This section describes a search: at which biaxial strain in the (111) plane does the mean nearest-neighbour distance of FeO (rock salt) come to 2.128 Å, within 0.001 Å? The calculations were done with PBEsol, using ABINIT. Keep in mind that calculations can be run only at 0, +0.8, +1.6 and +2.4 %, so the answer has to be one of these settings.

We start at +0.8 % and obtain 2.124 Å. The result so far is too low, and stretching a crystal usually moves its atoms apart. On that basis the search continues with +1.6 %, which returns 2.128 Å. This is within the tolerance, so the search ends here.